## Share of Co replaced by Ni and the volume per atom of Ti3Co3Si2Ge (P-6)

For Ti3Co3Si2Ge (P-6), the question was at which share of Co replaced by Ni its volume per atom would equal 12.86 Å³, within 0.01 Å³. It was answered with PBEsol calculations run in GPAW 26.7.0. The calculations could be set up only at the following settings: 0, 33.3, 66.7 and 100 %.

A first run was made at 33.3 %, giving 12.90 Å³.

Since the result was too high and a single run did not show the direction, 0 % was tried next. The value there was 12.83 Å³. Since 0 % and 33.3 % are neighbouring settings and their results enclosed 12.86 Å³, no further runs were possible. Neither was within the tolerance. The closest value, 12.83 Å³, came from 0 %, and a straight line between the two results reached the target at about 14 %.